Among 11 crystals of space group P-62m, I looked for one with a density of 4.081 g/cm³ within 0.500 g/cm³, calculating the density with PET-OMat-S in UPET for one candidate at a time. The candidates and their known mean atomic masses are shown in the table below.

\begin{tabular}{lr}
\hline
candidate & mean atomic mass (u) \\
\hline
Sc3Al3Ga2Ni & 46.0 \\
Y3Te3N & 94.8 \\
FeAgP & 64.9 \\
TaW2N3 & 98.4 \\
K5AgSe3 & 60.0 \\
LiYSi & 41.3 \\
Ti3Pt3Si2Ge & 95.3 \\
WN & 98.9 \\
PdPtSi & 109.9 \\
Fe6SiSn2 & 66.7 \\
Li6CoPb2 & 57.2 \\
\hline
\end{tabular}

For crystals of space group P-62m, previous results indicate that the density is mostly higher when the mean atomic mass is higher. This guided my selection.

My first calculation was for WN, giving 14.973 g/cm³.

Since the result is above the target, the next candidate was LiYSi, with a lower mean atomic mass of 41.3 u. This gave 3.411 g/cm³.

Drawing a straight line through the two most recent points, I expect the target at a mean atomic mass of roughly 44.6 u. I therefore calculated Sc3Al3Ga2Ni, whose mean atomic mass of 46.0 u is the closest left, and obtained 4.417 g/cm³.

The crystal thus meets the criterion, and the search was complete after three runs.